We have 16 crystals that contain oxygen, and we want the one whose Young's modulus comes to 256.28 GPa, give or take 7.00 GPa. Each candidate gets its own PET-OMat-S+D3(BJ) calculation in UPET 0.3.1.

We start from what earlier calculations tell us about the volume per atom of each candidate:

```
candidate   structure  volume per atom (Å³)
MgO          wurtzite                 11.87
LaClO          P4/nmm                 19.23
BeWO4           F-43m                 20.52
NbCrO4           Cmcm                 12.88
Ca2Ti2MnO8       C2/m                 12.11
SrCaTi2O6       Fm-3m                 11.77
Bi2S2O         P4/nmm                 21.62
Li2ZrSO6           R3                  9.20
SrBiBrO2         Cmcm                 21.01
WSnO5              C2                 12.14
NiO2            Fd-3m                 10.02
Li2ZrSeO6          R3                  9.98
Mg3ZnO4          R-3m                  9.50
Ge2N2O         Cmc2_1                 13.80
Li2WSnO6           R3                 10.60
TiWBi2O8           C2                 12.95
```

To choose the next candidate, we lean on earlier results for crystals that contain oxygen, which show that those with a larger volume per atom mostly have a lower Young's modulus. Starting with Li2WSnO6, the Young's modulus is 208.55 GPa. This is below the target. The next crystal is Li2ZrSO6, whose volume per atom of 9.20 Å³ is smaller. It gives 251.65 GPa. So this crystal is the one we wanted, and we are done.